Searching crystals of four elements for a target density

This search covers 9 crystals of four elements. The goal is a density of 5.962 g/cm³ within 0.080 g/cm³, and candidates are calculated one after another using PBEsol in VASP. For each candidate the mean atomic mass is known in advance. The values are as follows.

```
candidate	structure	mean atomic mass (u)
ZnCdSeS	Pmm2	72.2
Mg2VFeO6	P4/mmm	25.1
AlInAsP	R3m	61.9
Zr2HfTiS8	Pmm2	55.4
Ga2InSbAs2	I-4m2	87.6
Al4Ni2Ru2Mo	P3m1	58.2
InNi3AgBi	P3m1	101.3
Al2InSbN4	Pm	43.3
Ti2CdNiO6	R3	36.3
```

We rely on a trend seen earlier for crystals of four elements: where the mean atomic mass is higher, the density is mostly higher as well. This helps decide which candidate comes next.

The first candidate is ZnCdSeS, and its density comes out at 5.107 g/cm³. The result falls short, so we pick Ga2InSbAs2, with a higher mean atomic mass of 87.6 u. Its result is 5.499 g/cm³. The last two results, joined by a straight line, indicate a mean atomic mass of about 105.8 u. The next candidate is therefore InNi3AgBi, whose mean atomic mass of 101.3 u is closest, and the calculation gives 11.015 g/cm³. Based on the results so far and the rule used to guide the search, the crystal we want should have a mean atomic mass between 87.6 u and 101.3 u. None of the remaining untried candidates falls in that range. The closest result was that of Ga2InSbAs2, at 5.499 g/cm³.